NaNbO3 (P4/mbm): the biaxial strain in the (110) plane for a given mean nearest-neighbour distance

This search looks for the biaxial strain in the (110) plane that gives NaNbO3 (P4/mbm) a mean nearest-neighbour distance of 2.143 Å ± 0.002 Å. The runs are made with CHGNet 0.3.0 in the chgnet package. Runs are possible only at -1, 0, +1 and +2 %.

The first run is at +1 % and gives 2.130 Å. So far the value is too low. It is known that stretching a crystal usually moves its atoms apart. This points to +2 % as the next setting. The result is 2.142 Å. This lies within the tolerance. The search ends after two runs.